This section seeks, among 8 crystals that contain yttrium, one whose elastic constant C12 is 71 GPa within 4 GPa. Each candidate is calculated in turn with MACE-MPA-0 in MACE.

Values of the formation energy, known from earlier calculations, are collected below for all candidates.

```
candidate            formation energy (eV/atom)
YMnBi2 (I4/mmm)                          -0.281
Y2ZnO4 (R3m)                             -2.953
YCd4SbS2O2 (P4/mmm)                      -0.846
Y3ScB8 (P6/mmm)                          -0.619
Y2Sc3N5 (I4/mmm)                         -1.811
Lu2YAlO6 (R32)                           -3.387
LaY3P4 (I4/mmm)                          -1.601
YAlInN3 (P3m1)                           -0.743
```

Earlier results for crystals that contain yttrium show that those with a higher formation energy mostly have a lower elastic constant C12. This guides the choice among the candidates.

Starting with Lu2YAlO6, the calculation gives 152 GPa. With the value too high, LaY3P4 follows, having a higher formation energy of -1.601 eV/atom. It gives 31 GPa. The result is too low, so the next candidate should have a lower formation energy: Y2ZnO4, at -2.953 eV/atom, which gives 133 GPa. Linear estimation from the last two results gives a formation energy of about -2.131 eV/atom. Of the remaining crystals, Y2Sc3N5, at -1.811 eV/atom, lies nearest, and it yields 76 GPa. After four runs, the search ends without a match. Going by the results so far and the rule that guided the search, the wanted crystal should have a formation energy between -1.811 eV/atom and -1.601 eV/atom, yet none of the untried candidates falls in that range. The closest result was that of Y2Sc3N5, with 76 GPa.